For Ga2O3 (C2/m), the volume per atom should reach 10.82 Å³, within 0.03 Å³. The task is to find the biaxial strain in the (010) plane at which this happens. Each run is a PBEsol calculation in VASP. We were limited to runs at 0, +1, +2 and +3 %.

The first calculation is at 0 %. The result is 10.58 Å³. So far the result is too low. Since stretching a crystal usually gives it more volume, the next setting should be +2 %. The run with +2 % gives 10.89 Å³. The target lies between the results at 0 % and +2 %. So the next run is at +1 %, between them. It gives 10.73 Å³. The settings +1 % and +2 % are neighbours. The target of 10.82 Å³ lies between their results. Neither result is within the tolerance. The closest one is +2 %, with 10.89 Å³. A straight line between the two results reaches the target at about +1.6 %.